To identify a crystal with a mean nearest-neighbour distance of 2.52 Å (tolerance 0.02 Å) among 10 crystals that contain carbon, LDA calculations were run in GPAW for one candidate at a time. For all candidates, the mean atomic mass had been determined previously. The values are listed below.

| candidate | mean atomic mass (u) |
|---|---|
| Al2CS (R3m) | 24.51 |
| Ta2Nb4C3 (P-3m1) | 85.51 |
| VAlC2 (P6_3mc) | 25.49 |
| MgCO3 (R-3c) | 16.86 |
| TaNbMoC3 (I4mm) | 67.64 |
| Lu3PbC (Pm-3m) | 148.82 |
| ZrTaC2 (P-6m2) | 74.05 |
| Ge2PbC3 (P3m1) | 64.75 |
| HfTaC (P3m1) | 123.82 |
| TaWC2 (R-3m) | 97.20 |

The choice was guided by earlier results for crystals that contain carbon, in which a higher mean atomic mass mostly went with a larger mean nearest-neighbour distance. A first calculation for MgCO3 yielded a mean nearest-neighbour distance of 1.44 Å. The value was below the target. A crystal with a higher mean atomic mass, HfTaC at 123.82 u, was calculated next and yielded 2.19 Å. As the last result was too low, the search moved to a higher mean atomic mass and took Lu3PbC (148.82 u), giving 2.52 Å. This crystal was therefore the one sought, and the search ended.